**Worked exercise: searching crystals that contain yttrium for a given elastic constant C12**

Calculations with MACE-MPA-0 in MACE, one candidate at a time, are used to find which of 9 crystals that contain yttrium has an elastic constant C12 of 30 GPa, within 3 GPa. Before the search, we gather the formation energy of each candidate from earlier calculations into a table.

| candidate | structure | formation energy (eV/atom) |
|---|---|---|
| Y2InPb5 | I4/mmm | −0.308 |
| YSc5N6 | P-3m1 | −1.895 |
| Y3Zn2Pd | P4/mmm | −0.550 |
| Y3AlN4 | R-3m | −1.465 |
| LuYAl2O6 | Fm-3m | −3.320 |
| Y2Pt2SbAs | R3m | −1.145 |
| YSc2AlN4 | R-3m | −1.604 |
| La2YSc3O9 | P3m1 | −3.492 |
| LaYAl2O6 | Fm-3m | −3.397 |

We can be guided by a trend seen before in crystals that contain yttrium: those with a higher formation energy mostly have a lower elastic constant C12. The first candidate is Y3AlN4, and its elastic constant C12 comes out as 133 GPa. The result is above the target. The next candidate should have a higher formation energy, so we take Y2InPb5 (−0.308 eV/atom) and obtain 30 GPa. This is the crystal we were looking for, so the search ends after two runs.